Biaxial strain in the (0001) plane as a handle on the maximum zone-centre phonon frequency without LO shift of InTe (P-6m2)

The goal is a maximum zone-centre phonon frequency without LO shift of 196.9 cm⁻¹, within 0.4 cm⁻¹, for InTe (P-6m2). The setting to adjust is the biaxial strain in the (0001) plane, and each run uses PET-OMat-S+D3(BJ) in UPET 0.3.1. Runs can only be set up at the following settings: -1.5, -0.75, 0, +0.75 and +1.5 %.

We start at -1.5 % and obtain 204.8 cm⁻¹. Since the starting setting was an extreme one and its result came out too high, the search can only move in one direction. Trying 0 % gives 201.0 cm⁻¹.

The last two runs, joined by a straight line, point to about +1.62 %. At +1.5 %, the nearest setting available, the result is 196.8 cm⁻¹. Since this is within the tolerance, no further runs are needed. In total the search took three runs.